The band gap of BaTiO3 (cubic perovskite) as a function of pressure

At which pressure does the band gap of BaTiO3 (cubic perovskite) reach 1.908 eV, within 0.007 eV? I answer this question with calculations using PBEsol in GPAW. The available data are limited to the settings 0, 4, 8, 12 and 16 GPa.

A first calculation at 0 GPa yields 1.768 eV. I began at one end of the range of settings, and the result there was too low. All remaining candidates lie on the opposite side, so the second run uses 4 GPa. It gives 1.809 eV. A straight line through the last two runs reaches the target at about 13.7 GPa. The nearest available setting is 12 GPa, and there I obtain 1.880 eV. Drawing a straight line through the two most recent points, I expect the target at about 15.2 GPa. The nearest setting I can use is 16 GPa, giving 1.911 eV. The result falls within the tolerance, and four runs were enough to reach it.